At which biaxial strain in the (001) plane does the density of Al4CuRu (P4/mmm) come to 4.56 g/cm³? The tolerance is 0.01 g/cm³. Runs are done with r2SCAN in VASP. The choice is limited to 0, +0.75, +1.5 and +2.25 %. Runs at other settings are not possible.

First setting +2.25 %. The value comes out as 4.52 g/cm³. The result is too low. From physics, stretching a crystal usually lowers its density. That points to +1.5 % as the next setting. +1.5 % gives 4.56 g/cm³. This is close enough. The search is complete after two runs.